### Search among crystals of space group Immm for a wanted shear modulus

Calculations with SevenNet-0 in SevenNet were run one candidate at a time to find which of 15 crystals of space group Immm had a shear modulus of 139 GPa, within 4 GPa. The volume per atom of each candidate was already known from earlier calculations and is listed below.

```
candidate  volume per atom (Å³)
Y2TaP3O                  20.255
HfTi2C3                  11.069
Hf3C2N                   12.271
Rb2NbAsP                 30.636
Sc4GaN5                  11.121
Sc4AlN5                  10.897
Co4Ni                    10.871
Sc4InN5                  11.757
SiGeSn2O8                10.686
Y2TaAs3O                 21.691
Ta2WMo                   17.027
MnFeNi5Pt                11.877
Ta2VC3                   10.591
Ti4TaN5                   9.887
Sc2TaNbO8                12.287
```

We used a trend seen in earlier results for crystals of space group Immm: a larger volume per atom mostly went with a lower shear modulus.

The search began with Rb2NbAsP. Its shear modulus was calculated as 16 GPa. The result was below the target, and we moved to a smaller volume per atom with Hf3C2N (12.271 Å³), which gave 136 GPa. This was the crystal in question, found after two runs.